## LaTi2BiO6 (R32): setting the density by varying the biaxial strain in the (0001) plane

A density of 7.23 g/cm³, within 0.01 g/cm³, is targeted for LaTi2BiO6 (R32) by varying the biaxial strain in the (0001) plane. All runs were made in VASP with r2SCAN. It should be kept in mind that calculations are possible at -0.8, 0, +0.8 and +1.6 % and at no other settings.

At 0 %, a value of 7.33 g/cm³ is obtained. The value so far is too high. Since stretching a crystal usually lowers its density, the next run uses +0.8 %, which gives 7.29 g/cm³. From a straight line through the two most recent results, the target should be met near +2.00 %. The run was made at +1.6 %, the nearest possible setting, giving 7.23 g/cm³. The result is close enough to the target of 7.23 g/cm³, and three runs were needed in total.